## Search over biaxial strain in the (10-10) plane for a set band gap in AlN (wurtzite)

For AlN (wurtzite), at which biaxial strain in the (10-10) plane does the band gap come to 5.297 eV within 0.010 eV? This is settled by TPSSh calculations in VASP 6.6.1. The crystal structures had been relaxed beforehand with r2SCAN. We can run at -3.6, -2.4, -1.2 and 0 % and at no other settings.

We begin at 0 %, which gives 5.070 eV. Value too low on the first run, at the limit of the range. With only one side left to try, -1.2 % is the obvious next step. It returns 5.164 eV.

By a linear estimate the target sits at about -2.9 %, so the next run is at the nearest available setting, -2.4 %. Result: 5.239 eV. A straight line through the last two runs reaches the target at about -3.3 %. The nearest setting available is -3.6 %, which gives 5.294 eV. Inside the tolerance, so no further runs are needed. Four runs in all.